Identification of a crystal with a given band gap among crystals of space group P-4m2 that contain bromine

The question addressed was which of 9 crystals of space group P-4m2 that contain bromine attains a band gap of 1.71 eV, within 0.20 eV. The band gap was calculated successively for single candidates, using PBE with VASP 6.6.1.

The candidates are listed below together with their volume per atom, taken from earlier calculations.

```
candidate,volume per atom (Å³)
Cs2Li2BrCl3,30.9
Cs2Pb2Br3Cl3,40.7
Ni2PBr,17.7
Rb3KSe2Br12,35.1
Cs2Ge2Br3Cl3,33.2
Cs2Ba2Br3Cl3,46.8
CuAgBr2,27.1
RbK3Se2Br12,34.3
Cs2Sr2Br3Cl3,40.7
```

The selection is guided by earlier results for crystals of space group P-4m2 that contain bromine, in which a larger volume per atom mostly went with a larger band gap.

The first candidate was CuAgBr2, for which a band gap of 0.40 eV was obtained. Since the last result was too low, a candidate with a larger volume per atom was taken. For RbK3Se2Br12 (34.3 Å³), 1.69 eV was obtained. This crystal meets the tolerance and is recorded as the result of the search, which required two runs.